Searching films that contain zirconium for a given density of states near the Fermi level

Target: a density of states near the Fermi level of 0.490 states/eV per atom, within 0.030 states/eV per atom. Candidates: 13 films that contain zirconium. Each is calculated in turn with PBEsol, using the unnamed code. Table: mean nearest-neighbour distance for each candidate, from earlier calculations.

```
candidate         crystal structure                     film  mean nearest-neighbour distance (Å)
Zr2HfB6(10-11)                    –  13 Å, Hf at the surface                               2.0224
ZrNi2Si2(100)                I4/mmm                   11.2 Å                               2.3432
Zr2TiB6(10-11)                    –  13 Å, Ti at the surface                               2.0085
ZrAg5(110)                   P4/mmm                    6.2 Å                               2.8309
ZrC(110)                  rock salt                    8.3 Å                               2.2539
ZrHf2MoPb2(001)                Immm                   22.7 Å                               2.9158
Zr2Ni(101)                   I4/mcm                    8.0 Å                               2.5865
ZrTiSi2(010)                 Pmc2_1                   15.4 Å                               2.5124
ZrSi(001)                      Pnma                    5.3 Å                               2.5527
Zr3TaW2C6(11-20)                  –   9 Å, Ta at the surface                               2.1530
Zr2AlC(10-10)              P6_3/mmc                    8.5 Å                               2.3794
ZrHfTa2NbC5(010)               Imm2                    6.8 Å                               2.1873
Zr3Si(110)                   P4_2/n                    7.7 Å                               2.7355
```

Since earlier results for films that contain zirconium mostly pair a larger mean nearest-neighbour distance with a higher density of states near the Fermi level, the search is guided by the mean nearest-neighbour distance.

1. ZrSi(001) is calculated first and gives 1.018 states/eV per atom.
2. The value exceeds the target, so the choice moves to a smaller mean nearest-neighbour distance. Zr2HfB6(10-11) (2.0224 Å) gives 0.210 states/eV per atom.
3. Drawing a straight line through the last two results gives a mean nearest-neighbour distance of about 2.2062 Å. The closest remaining crystal is ZrHfTa2NbC5(010), at 2.1873 Å, with 0.217 states/eV per atom.
4. Since the value is too low, the next candidate has a larger mean nearest-neighbour distance: ZrTiSi2(010), with 2.5124 Å. Result: 0.628 states/eV per atom.
5. A straight line through the last two results puts the target at a mean nearest-neighbour distance of about 2.4032 Å. Of those left, Zr2AlC(10-10) (2.3794 Å) is nearest and gives 0.616 states/eV per atom.
6. Too high, so next a crystal with a smaller mean nearest-neighbour distance: ZrC(110), at 2.2539 Å. It gives 0.472 states/eV per atom.

This is the crystal sought, and the search stops here after six runs.